# Choosing among crystals with the zinc-blende structure by their refractive indices

Among 13 crystals with the zinc-blende structure, we look for one with a refractive index within 0.05 of 3.09. Calculations with r2SCAN in the unnamed plane-wave code are run for one candidate at a time. For each candidate the band gap is already known from earlier calculations:

```
candidate	band gap (eV)
BeTe	2.38
BeO	7.79
GeC	1.90
BAs	1.37
BeS	3.59
AlSb	1.51
BSb	0.86
CdS	1.54
BP	1.41
AlP	1.93
AgBr	1.53
MgSe	3.33
GaP	1.85
```

For crystals with the zinc-blende structure, earlier results show that band gap and refractive index mostly move in opposite directions: a larger band gap usually means a lower refractive index. The choice follows from this.

We begin with BeO. Its refractive index comes out as 1.72.

Since the value is too low, we choose MgSe, whose band gap is smaller, at 3.33 eV. Its result is 2.06.

To bring the value up, we pick a crystal whose band gap is smaller: BSb, at 0.86 eV. The result is 3.29.

From a straight line through the two latest results, we expect the target near a band gap of 1.26 eV. The nearest remaining candidate is BAs, with 1.37 eV, which gives 3.05.

This crystal meets the target of 3.09 within the tolerance, so it is the one we wanted.